Setting the biaxial strain in the (010) plane to match a wanted minimum direct gap for ZrO2 (P2_1/c)

At what biaxial strain in the (010) plane does ZrO2 (P2_1/c) reach a minimum direct gap of 4.896 eV, to within 0.009 eV? To find out, we run mBJ calculations in VASP at several settings. The geometries going into these calculations come from a prior relaxation with LDA. Only the following settings are available for runs: -2.25, -1.5, -0.75 and 0 %.

We start at 0 % and get 4.808 eV. With the first run at the end of the range already too low, every remaining candidate lies on one side. The workflow picks -1.5 % and obtains 4.900 eV. Since the value is within the tolerance, the workflow stops at this point.